Selecting from crystals that contain molybdenum a crystal with a wanted minimum direct gap

Which of these 11 crystals that contain molybdenum reaches a minimum direct gap of 2.66 eV, within 0.06 eV? Candidates are calculated singly with r2SCAN in VASP. A separate method, r2SCAN+rVV10, was used to relax the structures first. The candidates, with their known mean atomic mass:

<table>
<tr><th>candidate</th><th>structure</th><th>mean atomic mass (u)</th></tr>
<tr><td>MoS3</td><td>Pnma</td><td>48.0</td></tr>
<tr><td>MoTe4Br</td><td>P-1</td><td>114.4</td></tr>
<tr><td>WMoTe4</td><td>Cm</td><td>131.7</td></tr>
<tr><td>WMoTeS3</td><td>P2_1/m</td><td>83.9</td></tr>
<tr><td>MoTeSe</td><td>P6_3mc</td><td>100.8</td></tr>
<tr><td>WMoO6</td><td>Pmn2_1</td><td>47.0</td></tr>
<tr><td>Mo3SnS8</td><td>P-6m2</td><td>55.3</td></tr>
<tr><td>MoTe2</td><td>P6_3/mmc</td><td>117.0</td></tr>
<tr><td>MoO3</td><td>P2_1/m</td><td>36.0</td></tr>
<tr><td>WMo3Te8</td><td>Imm2</td><td>124.4</td></tr>
<tr><td>WMo3Se8</td><td>Pmm2</td><td>92.0</td></tr>
</table>

Earlier results for crystals that contain molybdenum show that a higher mean atomic mass mostly goes with a smaller minimum direct gap. This guides the choice.

Calculating Mo3SnS8 first yields a minimum direct gap of 1.43 eV. Too low, so the next pick has a lower mean atomic mass: WMoO6, 47.0 u, giving 2.65 eV. This is the one looked for. It agrees with 2.66 eV within the tolerance.